## ScFeBi2O6 (R3): search over biaxial strain in the (0001) plane for a target volume per atom

Target for ScFeBi2O6 (R3): a volume per atom of 14.11 Å³, within 0.04 Å³. I change the biaxial strain in the (0001) plane and calculate each setting with PBE in CP2K 2026.2. For this, I am restricted to runs at 0, +1, +2 and +3 %.

At 0 % the result is 13.66 Å³. Result is too low. From physics, stretching a crystal usually gives it more volume. Next I ran +2 %, and it gave 14.02 Å³. Right direction, not far enough. Next is +3 %, further on, which gives 14.22 Å³. Neither +2 % nor +3 % gets within tolerance of the target, although 14.11 Å³ lies between their results and they are adjacent settings. I note +2 % as the closest, with 14.02 Å³. A straight line through both results crosses 14.11 Å³ at about +2.4 %.